## Search over biaxial strain in the (001) plane for a chosen density of Al2In4Sb3P3 (Cm)

At which biaxial strain in the (001) plane does the density of Al2In4Sb3P3 (Cm) come to 4.690 g/cm³, within 0.020 g/cm³? The search answers this with PET-OMat-S calculations in UPET. Calculations are available only at -1.5, 0, +1.5 and +3 %.

The search starts at 0 %. The result is 4.635 g/cm³.

A result that is too low calls for a change of setting. The change is chosen because stretching a crystal usually lowers its density. -1.5 % is taken next. It yields 4.729 g/cm³. No setting meets the tolerance. The target of 4.690 g/cm³ falls between the results for -1.5 % and 0 %. These two settings are neighbours. -1.5 % comes closest, at 4.729 g/cm³. Linear interpolation puts the target at about -0.9 %.